The question is at which biaxial strain in the (001) plane the mean nearest-neighbour distance of Na2ScBiSb (P4/nmm) reaches 3.136 Å, within 0.003 Å. Calculations with PET-OMat-S in UPET answer it. The set of accessible settings is limited to 0, +0.8, +1.6 and +2.4 %.

Run 1: 0 %. Result: 3.097 Å. Status: the value is too low. Known relation: stretching a crystal usually moves its atoms apart. Next setting: +0.8 %. Result: 3.116 Å.

By a straight line through the last two points, the target lies near +1.64 %. +1.6 % is the nearest setting available. It yields 3.135 Å. This matches the target of 3.136 Å closely enough. The search ends.